We searched for the biaxial strain in the (001) plane that gave ZnTe (zinc blende) a volume per atom of 28.779 Å³, within 0.040 Å³. The calculations used PET-OMAD-S in UPET. The available settings were 0, +1.2, +2.4 and +3.6 %. No others could be used.

The search began at 0 %, which gave 28.010 Å³.

The current value was too low. The next step followed from the fact that stretching a crystal usually gives it more volume. We chose +2.4 %. It gave 28.560 Å³.

Fitting a straight line to the last two points gave about +3.4 %. At +3.6 %, the nearest available setting, the value was 28.776 Å³.

That fell within the tolerance. No further run was needed.